The volume per atom of crystals that contain selenium and the search for a specified value

The question addressed is which of 14 crystals that contain selenium reaches a volume per atom of 21.0 Å³, within 0.3 Å³. The volume per atom is obtained candidate by candidate from PET-OMAD-S calculations in UPET 0.3.1.

Known values of the mean atomic mass are listed for each candidate in the table below.

```
candidate           mean atomic mass (u)
Mg2TiGeSe6 (R3)                    64.29
Zn4TeSe2S (Cm)                     72.39
ZnCd3TeSe2S (Amm2)                 90.03
Mg4TeSe2S (P2/m)                   51.85
PbSe (Cmcm)                       143.09
SnPb3Se2S2 (Pmm2)                 120.30
Zn2Cd2HgSeS4 (Cm)                  76.34
Mg2PbSe2S (P-3m1)                  74.30
SnPb3Se4 (Pmm2)                   132.02
Y4Se3S (Pm-3m)                     78.07
MgHg2Te2Se (I-4m2)                126.61
In2AgAsSe2 (I-4m2)                 95.06
ZnCd2Se3 (P3m1)                    87.85
Sn3Se2S (Immm)                     91.02
```

In earlier results for crystals that contain selenium, the crystals with a higher mean atomic mass mostly also have a larger volume per atom. The search makes use of this.

The first calculation, for Mg2PbSe2S, gives 21.9 Å³. This is too high, so a crystal with a lower mean atomic mass is taken next. The choice is Mg2TiGeSe6, with a mean atomic mass of 64.29 u, and it gives 22.0 Å³. Contrary to expectation, the result for Mg2TiGeSe6 moves away from the target. Since the mean atomic mass does not account for everything, the search is continued. As the result exceeds the target, the next candidate should have a lower mean atomic mass. Mg4TeSe2S, at 51.85 u, is chosen and yields 20.9 Å³. Mg4TeSe2S meets the target with 20.9 Å³, after three runs.